## A target maximum gap near the Fermi level among cadmium-doped crystals that contain nitrogen

We are looking for a crystal among 11 cadmium-doped crystals that contain nitrogen whose maximum gap near the Fermi level is 1.38 eV to within 0.10 eV. The maximum gap near the Fermi level is calculated for one candidate after another, using PBEsol in the unnamed plane-wave code. The table below lists the change in volume per atom for each candidate, taken from earlier calculations.

```
candidate   crystal structure                      defect  change in volume (%)
CuBC4N4                 P-43m  Cd-doped, cell of 40 atoms                  4.01
GaAlN2                     Cm  Cd-doped, cell of 36 atoms                  2.41
PtN2                     Pa-3  Cd-doped, cell of 48 atoms                  1.48
ScN               zinc blende  Cd-doped, cell of 32 atoms                  0.68
AlGa2In3N6               P3m1  Cd-doped, cell of 36 atoms                  1.79
GaAl3N4                    Pm  Cd-doped, cell of 32 atoms                  2.71
Sc5GaN6                  C2/m  Cd-doped, cell of 24 atoms                  1.39
Si2N2O                 Cmc2_1  Cd-doped, cell of 40 atoms                  2.60
AlGa3In4N8                 Cm  Cd-doped, cell of 32 atoms                  0.00
AlN                  wurtzite  Cd-doped, cell of 72 atoms                  1.25
YScN2                    C2/m  Cd-doped, cell of 32 atoms                 −0.53
```

For cadmium-doped crystals that contain nitrogen, earlier results show that the change in volume per atom and the maximum gap near the Fermi level mostly rise together, so that a larger change in volume per atom goes with a larger maximum gap near the Fermi level. We used this trend to pick the next candidate.

The calculation for Cd-doped AlGa3In4N8, the first candidate, gives 0.54 eV. This is too low, so we next take a crystal with a larger change in volume per atom: Cd-doped AlN, whose change in volume per atom is 1.25 %. It gives 3.57 eV. Drawing a straight line through the last two results, we expect the target near a change in volume per atom of 0.35 %. The closest remaining candidate is Cd-doped ScN (0.68 %), which yields 2.34 eV. At this point the search comes to an end. The rule and the results so far call for a change in volume per atom between 0.00 % and 0.68 %, but every candidate still untried lies outside that range. The closest value obtained was 0.54 eV, for Cd-doped AlGa3In4N8.